### Target mean nearest-neighbour distance of TaCd2BiO6 (R-3): scan over biaxial strain in the (0001) plane

The mean nearest-neighbour distance of TaCd2BiO6 (R-3) was to be brought to 2.0864 Å, within 0.0010 Å, by choice of the biaxial strain in the (0001) plane. The runs used PBE in SIESTA. Only the settings -3, -2, -1 and 0 % were available for the runs.

The first run, at -2 %, gave 2.0785 Å. The next setting, 0 %, was chosen on the side indicated by the fact that stretching a crystal usually moves its atoms apart, as the value so far was too low. It gave 2.0941 Å.

From the last two runs, a linear estimate pointed to about -1.0 %. At -1 %, the nearest setting available, the result was 2.0860 Å. That met the target of 2.0864 Å within the tolerance, so the search stopped.